### Target refractive index at 589 nm with excitons within a group of crystals that contain carbon

This entry searches 13 crystals that contain carbon for one with a refractive index at 589 nm with excitons of 2.83, within 0.04. Candidates are calculated one by one with HSE06+BSE in VASP 6.6.1. Structures were relaxed with HSE06 before these calculations. For every candidate, the mean atomic mass is already known. It is listed below.

```json
[
  {"candidate": "Mg2C3", "structure": "Pnnm", "mean atomic mass (u)": 16.93},
  {"candidate": "MgCN2", "structure": "I-42d", "mean atomic mass (u)": 16.08},
  {"candidate": "CuCSN", "structure": "R3m", "mean atomic mass (u)": 30.41},
  {"candidate": "SiCN2", "structure": "Pmn2_1", "mean atomic mass (u)": 17.03},
  {"candidate": "SiC2N4", "structure": "Pn-3m", "mean atomic mass (u)": 15.45},
  {"candidate": "SiC", "structure": "P3m1", "mean atomic mass (u)": 20.05},
  {"candidate": "GeSiC2", "structure": "P3m1", "mean atomic mass (u)": 31.18},
  {"candidate": "CO2", "structure": "I-42d", "mean atomic mass (u)": 14.67},
  {"candidate": "Na2CO3", "structure": "P6_3/mcm", "mean atomic mass (u)": 17.66},
  {"candidate": "SiC3N4", "structure": "Pm", "mean atomic mass (u)": 15.02},
  {"candidate": "GeC", "structure": "P6_3mc", "mean atomic mass (u)": 42.32},
  {"candidate": "CuCSN", "structure": "P6_3mc", "mean atomic mass (u)": 30.41},
  {"candidate": "Li2CO3", "structure": "P6_3/mcm", "mean atomic mass (u)": 12.31}
]
```

Trend for crystals that contain carbon: higher mean atomic mass, mostly higher refractive index at 589 nm with excitons. Used to guide the search. First candidate: CuCSN (R3m), with 2.32. Too low. Next is a crystal with a higher mean atomic mass, GeC at 42.32 u. Result: 2.92. This is too high. The next candidate is GeSiC2, whose mean atomic mass is lower, at 31.18 u. It gives 2.82. This is the one that was looked for, with the target of 2.83 met.